NaBiS2 (R-3m): finding the right biaxial strain in the (0001) plane for a target density

Here's the question. At what biaxial strain in the (0001) plane does the density of NaBiS2 (R-3m) reach 4.908 g/cm³, within 0.009 g/cm³? We answer it with MACE-MPA-0 calculations in MACE. We can't pick any setting we like. We can run at 0, +0.75, +1.5 and +2.25 %, and only there.

At 0 %, the result is 5.019 g/cm³. That's our starting point.
Our value is too high. Because stretching a crystal usually lowers its density, the next step is +1.5 %. It gives 4.925 g/cm³.
The value moved toward the target but stopped short. So we try +2.25 %, further along. It gives 4.879 g/cm³.
We cannot meet the target of 4.908 g/cm³ with any setting. The two neighbours +1.5 % and +2.25 % bracket it. Each one misses. The closer one is +1.5 %, at 4.925 g/cm³. Straight-line interpolation gives about +1.78 %.

To sum up, here are all the runs in the order we made them.

| strain (%) | density (g/cm³) |
|---|---|
| 0 | 5.019 |
| 1.5 | 4.925 |
| 2.25 | 4.879 |